# Searching among films that contain gallium for a given band gap

This section seeks, among 12 films that contain gallium, a crystal whose band gap equals 1.78 eV to within 0.06 eV, with each candidate calculated in turn using PBE as implemented in GPAW.

For each of the candidates, the mean nearest-neighbour distance is known from previous calculations, as summarised in the table that follows.

```
candidate            crystal structure    film  mean nearest-neighbour distance (Å)
Ga2InAs3(11-20)                   P3m1   4.2 Å                                2.477
AlGa2SbAs2(11-20)                 P3m1   8.3 Å                                2.510
Na2LiGaAs2(110)                   Cmce   9.2 Å                                2.666
AlGa2As3(11-20)                   P3m1   4.1 Å                                2.431
NaLaGa8(010)                      C2/m   8.9 Å                                2.759
GaInTeSe(100)                       C2   8.4 Å                                2.643
CaGa2(11-20)                    P6/mmm   8.6 Å                                2.796
GaIn2Sb2As(11-20)                 P3m1   6.7 Å                                2.672
ZrGa2(010)                        Cmmm   6.5 Å                                2.827
Al3Ga3Bi2SbAs3(010)                 Cm  19.2 Å                                2.554
GaCuTe2(11-20)                    R-3m   6.0 Å                                2.671
AlGa2AsP2(11-20)                  P3m1   7.8 Å                                2.386
```

The choice of candidates is guided by earlier results for films that contain gallium, in which the band gap is mostly smaller where the mean nearest-neighbour distance is larger.

The first candidate is Ga2InAs3(11-20), and its band gap is calculated to be 1.53 eV. With the value too low, the next choice is AlGa2As3(11-20), which has a smaller mean nearest-neighbour distance of 2.431 Å and gives 1.74 eV. It follows that this is the crystal being looked for, found after two runs.